Which strain along [0001] under uniaxial stress gives CdHgSeS (P3m1) a uniaxial stress of 1.3 GPa, to within 0.1 GPa? Stillinger-Weber runs in LAMMPS 22 Jul 2025 settle this. The accessible settings are limited to -1.6, -0.8, +0.8 and +1.6 %.

At -0.8 % the first run gives -0.7 GPa.
The result so far is too low. As more stretching needs more tensile stress, the search moves to +1.6 %, which yields 1.3 GPa.
That is within the tolerance. The search stops here, after two runs.